Matching a desired mean nearest-neighbour distance within crystals of space group R-3m

The question is which of 10 crystals of space group R-3m has a mean nearest-neighbour distance of 2.3768 Å, within 0.0500 Å. Candidates were calculated one after another with PBEsol using VASP. The candidates are listed below together with their known mean atomic mass.

| candidate | mean atomic mass (u) |
|---|---|
| SiC4 | 15 |
| MgZrBi2 | 133 |
| AgAuO2 | 84 |
| GdLuTe2 | 147 |
| GeSb2Se4 | 90 |
| FePdSi4 | 46 |
| Lu2C | 121 |
| Si5GeN8 | 23 |
| Ba2SrZr2Nb2O12 | 49 |
| Hf7CN6 | 96 |

Earlier results for crystals of space group R-3m show that those with a higher mean atomic mass mostly have a larger mean nearest-neighbour distance. This relation was used to guide the choice of candidates.

For MgZrBi2, the first candidate, the calculation gave 2.9930 Å. This result is too high, so a candidate with a lower mean atomic mass was taken next: AgAuO2, with a mean atomic mass of 84 u. It gave 2.0803 Å. A straight line through the last two results places the target at a mean atomic mass of about 100 u. Of the remaining candidates, Hf7CN6 comes nearest (96 u), and it gave 2.2471 Å. As the value fell short of the target, Lu2C, whose mean atomic mass is higher at 121 u, was calculated next and gave 2.3831 Å. With this, the sought crystal was found after four runs in total.